Screening crystals of space group I4mm for a target maximum zone-centre phonon frequency without LO shift

This memo tracks a search over 15 crystals of space group I4mm. Target maximum zone-centre phonon frequency without LO shift: 357.85 cm⁻¹, within 30.00 cm⁻¹. Runs use MACE-MPA-0 in MACE, one crystal at a time.

The candidates and their mean nearest-neighbour distance, as found in earlier calculations, are as follows.

| candidate | mean nearest-neighbour distance (Å) |
|---|---|
| SrMgOsO4 | 2.00 |
| Sr3NbGaO7 | 2.11 |
| Sr3VMoO7 | 2.12 |
| TiWO5 | 1.88 |
| BaSn2PbO6 | 2.21 |
| Ge4PbTe2Se3 | 2.74 |
| HfTiCrN3 | 2.05 |
| HfCuPbO4 | 2.08 |
| BaNi2SbAs | 2.63 |
| Sr3Zr2Te3S4 | 2.73 |
| Sc4AlIn2N7 | 2.16 |
| GdCo2SiGe | 2.45 |
| TiAl2RuW | 2.65 |
| CoNiPd | 2.52 |
| ZrHfTiN3 | 2.20 |

Guide for the choice: among crystals of space group I4mm, a larger mean nearest-neighbour distance has mostly come with a lower maximum zone-centre phonon frequency without LO shift in earlier results.

We start with Sr3VMoO7. Result: 575.33 cm⁻¹.

Too high, so we look for a larger mean nearest-neighbour distance. GdCo2SiGe has 2.45 Å. It gives 354.88 cm⁻¹.

This is the crystal that was looked for. The search ends after two runs.